Our aim was to tune the shear strain between [1-100] and [0001] until the mean nearest-neighbour distance of CsKICl (R3m) came within 0.0040 Å of 3.3929 Å. All runs were done in VASP 6.6.1 with PBE. Only the settings 0, +1.12, +2.25 and +3.38 % were possible for the runs.

The first run, at 0 %, gives 3.4468 Å. The value from the first run, at the extreme setting, was too high. With only one direction left to go, we moved on to +1.12 %. This run gave 3.4253 Å. Since the last step helped but did not reach the target, we continued to +3.38 %, which gives 3.3831 Å. The runs at +1.12 % and +3.38 % enclose the target. At +2.25 %, between them, the result is 3.4041 Å. In the end no setting worked. The settings +2.25 % and +3.38 % are neighbours, and 3.3929 Å falls between their results, yet both miss the tolerance. The nearest is +3.38 %, giving 3.3831 Å, and a linear interpolation puts the target at roughly +2.9 %.